Runs with PBEsol in VASP 6.6.1 are used to determine the biaxial strain in the (0001) plane at which YAlO3 (P3m1) has a volume per atom of 11.850 Å³, within 0.006 Å³. The settings open to calculation are limited to -1, 0, +1 and +2 %.

The first run, at -1 %, gives 11.773 Å³.
At this stage the result is too low. It is known that stretching a crystal usually gives it more volume, so the search moved to 0 %, which gave 11.816 Å³.
On a linear estimate from the two latest runs, the target lies near +0.8 %. The nearest setting is +1 %, giving 11.853 Å³.
That is close enough to the target of 11.850 Å³, and the search stops after three runs.